Using PBEsol in the unnamed code, we calculate the effective electron mass of 13 crystals of space group P3m1 one after the other until one of them comes within 0.020 mₑ of 0.425 mₑ. The table below gives the minimum direct gap for each candidate, taken from earlier calculations.

| candidate | minimum direct gap (eV) |
|---|---|
| AlGa3In2N6 | 0.5 |
| HfSiSn2O8 | 2.9 |
| Ca3SiS | 0.7 |
| Al2Ga4As3P3 | 1.0 |
| Al2Ga3InN6 | 1.1 |
| MgZn2CdS4 | 1.6 |
| LiPSO | 1.6 |
| Al3As2P | 2.1 |
| Al6SbAs5 | 0.8 |
| Y3Ga2InN6 | 0.9 |
| Si5SnC6 | 2.3 |
| Si2SnCO8 | 2.7 |
| Be2CdHgS4 | 0.9 |

Earlier results suggest a useful rule for crystals of space group P3m1: those with a larger minimum direct gap mostly have a larger effective electron mass. The search followed this rule.

We start with Al6SbAs5, which gives 0.317 mₑ. The result is below the target. We therefore pick Al2Ga4As3P3, whose minimum direct gap is larger at 1.0 eV, and obtain 0.180 mₑ. Al2Ga4As3P3 did not behave as the rule of thumb predicts, so the minimum direct gap is not all that counts. The search continues from here. To bring the value up, we take Al3As2P, which has a larger minimum direct gap (2.1 eV). This gives 0.318 mₑ. Since the value is too low, the next choice is Si2SnCO8, with a larger minimum direct gap of 2.7 eV. Its result is 0.804 mₑ. A linear estimate from the last two results gives a minimum direct gap of about 2.2 eV. The closest remaining candidate is Si5SnC6, at 2.3 eV. It gives 0.409 mₑ. This crystal therefore meets the requirement, which completes the search after five runs.